Among 10 crystals of space group P6_3mc, the task is to find one with an estimated Vickers hardness of 27.92 GPa, within 0.90 GPa. Candidates were run with r2SCAN in VASP, one by one. Previous calculations already provide the mean nearest-neighbour distance for all candidates. They are collected in the table.

<table>
<tr><th>candidate</th><th>mean nearest-neighbour distance (Å)</th></tr>
<tr><td>SiGe</td><td>2.394</td></tr>
<tr><td>Si2SnC3</td><td>1.916</td></tr>
<tr><td>Si2GeC3</td><td>1.897</td></tr>
<tr><td>AlGaInN3</td><td>1.944</td></tr>
<tr><td>SiC</td><td>1.884</td></tr>
<tr><td>Ga4SbP3</td><td>2.401</td></tr>
<tr><td>SnC</td><td>2.185</td></tr>
<tr><td>Ga4SbAs3</td><td>2.482</td></tr>
<tr><td>AlGaInSb3</td><td>2.697</td></tr>
<tr><td>SiSn</td><td>2.600</td></tr>
</table>

Earlier data on crystals of space group P6_3mc point the way here. Those with a larger mean nearest-neighbour distance mostly show a lower estimated Vickers hardness.

The first candidate is Ga4SbAs3, whose estimated Vickers hardness comes out at 6.46 GPa. Since the value is too low, the next candidate should have a smaller mean nearest-neighbour distance. That is SiC, at 1.884 Å, and it yields 30.86 GPa. A linear estimate from the last two results points to a mean nearest-neighbour distance near 1.956 Å. The closest remaining candidate is AlGaInN3, at 1.944 Å, which yields 13.48 GPa. A straight-line estimate through the last two results lands at a mean nearest-neighbour distance of about 1.894 Å. Since Si2GeC3, at 1.897 Å, is closest among the rest, it was run next and gave 28.37 GPa. So this is the crystal we were after, and no further candidates need checking.